A screen of crystals that contain aluminium for a desired band gap

Among 15 crystals that contain aluminium, the search is for a crystal with a band gap of 3.06 eV, within 0.10 eV, and the candidates are taken one by one and calculated with LDA (VWN) using FLEUR. The crystal structures used in these calculations had previously been relaxed with PBEsol.

The search can draw on the mean atomic mass, known for every candidate and set out in the table below.

| candidate | structure | mean atomic mass (u) |
|---|---|---|
| ScAl2GaN4 | P-42m | 28.1 |
| ScAl2Ni3 | P-3m1 | 45.8 |
| LaAlO3 | cubic perovskite | 42.8 |
| AlGaIn2N4 | P-42m | 47.8 |
| AlCoCu | P3m1 | 49.8 |
| Al4Pd | Ccce | 42.9 |
| NbAl5 | P6_322 | 38.0 |
| AlFeBi2O6 | R-3 | 59.7 |
| Ga3AlN4 | P3m1 | 36.5 |
| YMn2Al3 | P6/mmm | 46.6 |
| AlGaAsP | R3m | 50.7 |
| TiAlW2 | P4/mmm | 110.6 |
| Al2GaAsP2 | I-4m2 | 43.4 |
| ScAl2GaN4 | R3m | 28.1 |
| Ga3AlN4 | P-43m | 36.5 |

Earlier results for crystals that contain aluminium show that those with a higher mean atomic mass mostly have a smaller band gap, and this trend guides the choice of candidates.

The first crystal calculated is AlCoCu, which gives 0.00 eV.

With the value too low, the next choice is ScAl2GaN4 (P-42m), which has a lower mean atomic mass of 28.1 u and gives 3.00 eV.

This crystal is therefore the one that was sought, and the search ends here.